At which thickness of a hydrogen-capped film with (110) faces does the minimum direct gap of SiC (zinc blende) reach 1.96 eV, within 0.06 eV? We answer this with RPBE+D3 calculations in GPAW. Before these calculations, the structures were relaxed with PBE. We can only run the calculations at 4.7, 7.8, 10.9 and 14 Å.

The first run, at 14 Å, gives 1.76 eV.

The value from the first run, made at the extreme setting, is too low. With only one direction left, we take 10.9 Å next. The result is 1.92 eV. That result is close enough to the target of 1.96 eV, and we stop after two runs.